## Fermi velocity among crystals that contain platinum

Among 14 crystals that contain platinum, the one sought has a Fermi velocity of 7.923 ×10⁵ m/s, allowing 0.300 ×10⁵ m/s. Its Fermi velocity is obtained candidate by candidate with WC in SIESTA.

Known values of mean atomic mass for all candidates are listed below.

| candidate | mean atomic mass (u) |
|---|---|
| Mg2PdPt (Heusler) | 87.53 |
| PtTe (P4_2/mmc) | 161.34 |
| CuPt (WC type) | 129.31 |
| PtSi (I-4m2) | 111.58 |
| AuPt (CsCl type) | 196.03 |
| Al2Pt (antifluorite) | 83.01 |
| MnFePt2 (I-4m2) | 125.24 |
| CuAgPtSn (F-43m) | 121.30 |
| Ag3Pt (Cu3Au type) | 129.67 |
| FePt3 (Cu3Au type) | 160.27 |
| VPt (CsCl type) | 123.01 |
| TaPt (CsCl type) | 188.01 |
| Zn2PdPt (Pmmm) | 108.06 |
| AuPt3 (Cu3Au type) | 195.55 |

In earlier results for crystals that contain platinum, crystals whose mean atomic mass is higher mostly had a lower Fermi velocity. The search follows this rule within the family.

The first candidate is MnFePt2, with a Fermi velocity of 3.313 ×10⁵ m/s.

The value is below the target. A candidate with a lower mean atomic mass, Al2Pt at 83.01 u, gives 9.945 ×10⁵ m/s.

A straight line through the last two results puts the target at a mean atomic mass of about 95.89 u. Of the remaining candidates, Mg2PdPt comes nearest (87.53 u) and gives 8.007 ×10⁵ m/s.

This is the crystal the search was looking for, found after three runs.